Using SevenNet-0 in SevenNet, we seek the pressure for which the lattice parameter a of LaBO3 (Pnma) comes to 5.92 Å, allowing a tolerance of 0.01 Å. Only the settings 0, 1.5, 3 and 6 GPa were available for the calculations, and any answer must be drawn from them.

At 3 GPa, the initial run gives 5.81 Å. The value so far was too low. Because pressure usually shortens the lattice parameters, the next run used 0 GPa, which gave 5.92 Å. That is close enough to the target of 5.92 Å, and the search is complete after two runs.